### Matching a target effective electron mass within crystals of three elements

Among 15 crystals of three elements, we look for one with an effective electron mass of 0.490 mₑ within 0.030 mₑ, calculating candidates one at a time with PBE in CP2K 2026.2. Earlier calculations give the following values of minimum direct gap for the candidates.

| candidate | structure | minimum direct gap (eV) |
|---|---|---|
| Y3C2I | P-3m1 | 0.325 |
| OsTeSe | Pmn2_1 | 0.903 |
| InHO | Fddd | 2.244 |
| TaBC2 | P6_3mc | 0.369 |
| YInO3 | P3m1 | 1.750 |
| Ti2Sn3O10 | P4_2/mnm | 1.595 |
| Sr3ReH7 | P6_3/mmc | 0.968 |
| Sr2SbCl | P3m1 | 1.316 |
| Y2Te2S | P-6m2 | 1.509 |
| ZrHfSe4 | I4_1/a | 0.713 |
| TiGeO4 | Pmn2_1 | 1.478 |
| SiPbB12 | P4/mmm | 0.400 |
| TaNb3N4 | Pmm2 | 0.631 |
| VAlO4 | P6_3mc | 3.219 |
| AlAsO4 | I-4 | 4.196 |

Since earlier results for crystals of three elements show that a larger minimum direct gap mostly goes with a larger effective electron mass, the choice follows this trend.

For the first candidate, AlAsO4, the effective electron mass is 0.641 mₑ. The value exceeds the target, so VAlO4, with a smaller minimum direct gap of 3.219 eV, comes next and gives 2.926 mₑ. VAlO4 moved away from the target despite the rule of thumb, showing that the minimum direct gap does not decide alone. The search continues. Since the result is too high, we turn to a smaller minimum direct gap and take Y3C2I (0.325 eV). It gives 0.310 mₑ. From the last two results, a straight line suggests a minimum direct gap of about 0.524 eV. TaNb3N4, with 0.631 eV, is nearest among the rest and gives 0.482 mₑ. This is the crystal sought, and the search ends.